# ZnTe (zinc blende): minimum direct gap as controlled by biaxial strain in the (001) plane

Target: a minimum direct gap of 1.592 eV ± 0.010 eV for ZnTe (zinc blende). The setting varied is biaxial strain in the (001) plane, and each run is an r2SCAN calculation in VASP. The available settings are limited to 0, +1, +2 and +3 %.

A first calculation at 0 % returns 1.790 eV.

The first run used a setting at one end of the available range, and its value was too high. Only settings on one side therefore remain, and the next is +2 %, which gives 1.595 eV. That lies close enough to 1.592 eV, and the search stops after two runs.